### Finding the biaxial strain in its plane that gives Mo4Se7S (single layer) a desired mean nearest-neighbour distance

Calculations with PBEsol in VASP 6.6.1 are used to determine the biaxial strain in its plane at which Mo4Se7S (single layer) reaches a mean nearest-neighbour distance of 2.467 Å, allowing a deviation of 0.001 Å. Calculations are available only at -1, 0, +1 and +2 %, so the answer can be given only in terms of these settings.

At 0 %, the initial run produces 2.473 Å. It is established that stretching a crystal usually moves its atoms apart. As the value found up to this point is too high, the search continued at -1 %, where the calculation gave 2.467 Å. This lies within the tolerance of the target, and the search therefore ends here.